The aim is to find which of 9 crystals that contain oxygen has a minimum direct gap of 2.117 eV within 0.100 eV. Calculations with PBEsol+D3 in SIESTA treat the candidates one after the other. Before computing these values, we optimize the structures with r2SCAN.

All candidates come with a known mean atomic mass, given in the following table.

```
candidate   structure  mean atomic mass (u)
Ga2In2GeO8       C2/m                    44
Ba3In2O6       I4/mmm                    67
Ba3AsPO8          R3m                    50
Ga8GeSnO16        P-1                    39
La4SeS3O4          Cm                    66
InGaZnO4          R3m                    45
GaInCdO4          R3m                    52
K2CaC2O6         R-3m                    22
MgGaInO4          R3m                    39
```

The choice of candidates follows a trend seen in earlier results for crystals that contain oxygen. In these, a higher mean atomic mass usually comes with a smaller minimum direct gap. Our first calculation, for GaInCdO4, gives 0.612 eV. This is too low, so we turn to a crystal with a lower mean atomic mass: Ga8GeSnO16, with a mean atomic mass of 39 u, gives 2.044 eV. This crystal fulfils the criterion, which concludes the search.